For ZnSe (wurtzite), we look for the biaxial strain in the (0001) plane at which the band gap equals 2.419 eV to within 0.004 eV. Each run uses HSE06@PBE in GPAW 26.7.0. The crystal structures had been relaxed with PBEsol before these calculations. The setting can take the values -0.75, 0, +0.75 and +1.5 %, and runs at intermediate settings are not possible.

We start at +1.5 % and obtain 2.322 eV. Run one was made at the edge of the available settings. Its value was too low, which leaves settings on one side only. Setting 0 % comes next and gives 2.408 eV. The last step went the right way but not far enough, so we continue to -0.75 %. It gives 2.417 eV. This is within the tolerance, so the search stops here.